### Searching crystals that contain gallium for a desired formation energy

Our target is a formation energy of −0.40 eV/atom, within 0.03 eV/atom, among 11 crystals that contain gallium. Candidates are calculated one at a time with PBE+D3(BJ) in GPAW.

Earlier calculations give the mean nearest-neighbour distance for every candidate, as summarised in the following table.

```
candidate   structure  mean nearest-neighbour distance (Å)
Ga3InTe4         P3m1                                2.627
Ga2Tl2Se3S       P3m1                                2.574
Ga4Se3S          P3m1                                2.445
Zn2Ga2Te5       P-3m1                                2.794
LiGaGe         P6_3mc                                2.597
GaIn2As2N        P3m1                                2.371
Ga2HgS4           I-4                                2.347
Li4Ga4Se7S       P3m1                                2.464
Ga2BiSb          P4mm                                2.868
KGaSeS           P3m1                                2.720
GaS              R-3m                                2.358
```

Among crystals that contain gallium, a larger mean nearest-neighbour distance has mostly gone together with a higher formation energy in earlier results. This trend guides which candidate we try next. For GaS, the first candidate, we obtain −0.73 eV/atom. This is too low, so we turn to a crystal with a larger mean nearest-neighbour distance: LiGaGe, whose mean nearest-neighbour distance is 2.597 Å. It gives −0.31 eV/atom. The last two results, joined by a straight line, suggest a mean nearest-neighbour distance of about 2.546 Å. Among the remaining crystals, Ga2Tl2Se3S with 2.574 Å is closest. Its result is −0.35 eV/atom. The result exceeds the target, which points to a smaller mean nearest-neighbour distance. We therefore take Li4Ga4Se7S (2.464 Å) and obtain −0.55 eV/atom. At this point the search ends without a match. Going by the results so far and the rule that guided the search, the crystal we are looking for should have a mean nearest-neighbour distance between 2.464 Å and 2.574 Å, yet none of the untried candidates falls in that range. The closest we came was Ga2Tl2Se3S, with −0.35 eV/atom.